Starting from 9 crystals that contain scandium, candidates were calculated one by one with PBEsol in VASP to find one with a minimum direct gap of 3.540 eV, within 0.100 eV.

Values of the mean nearest-neighbour distance were available from earlier calculations for all candidates. They are collected in the table below.

```
candidate   structure  mean nearest-neighbour distance (Å)
LuYSc2O6         P3m1                               2.1447
Ca2ScNbO6        Pmm2                               2.0069
Y2Sc5GaN8        C222                               2.2407
ScTaPb2O6      P4/mmm                               2.1379
ScInCd3O6         R3m                               2.1548
Sc3Al2InN6       P31m                               1.9777
MgScS2I         I-4m2                               2.5481
Sc4Al3N7          R3m                               2.1358
ScNbO4           P2/c                               1.9401
```

Among crystals that contain scandium, a larger mean nearest-neighbour distance mostly went with a smaller minimum direct gap in earlier results, and the search made use of this.

1. The first candidate was MgScS2I, with a minimum direct gap of 2.132 eV.
2. To raise the value, a smaller mean nearest-neighbour distance was needed. Y2Sc5GaN8, with a mean nearest-neighbour distance of 2.2407 Å, came next and gave 0.232 eV.
3. Y2Sc5GaN8 did not follow the rule of thumb, and its result lay further from the target. The mean nearest-neighbour distance was thus not all that counted, and the search went on. Since the value was too low, ScNbO4 was calculated next, as its mean nearest-neighbour distance of 1.9401 Å was smaller. The result was 3.571 eV.

The search ended here, since this crystal was the one being looked for.